For FeC5O5 (C2/c), the pressure is varied until the volume per atom lies within 0.1 Å³ of 11.9 Å³. The volume per atom at each setting is calculated with r2SCAN+rVV10 in the unnamed code. Runs are available only at 0, 2, 4 and 6 GPa.

We begin at 0 GPa and obtain 14.7 Å³. The last result is too high. Given that pressure lowers the volume per atom, the search continues with 2 GPa. The result there is 13.2 Å³.

A linear estimate from the last two runs puts the target near 3.7 GPa. The closest setting available is 4 GPa, and it yields 12.4 Å³. A straight line through the last two runs reaches the target at about 5.3 GPa. The nearest available setting, 6 GPa, gives 11.8 Å³. The search is complete after four runs, since this value is within the tolerance.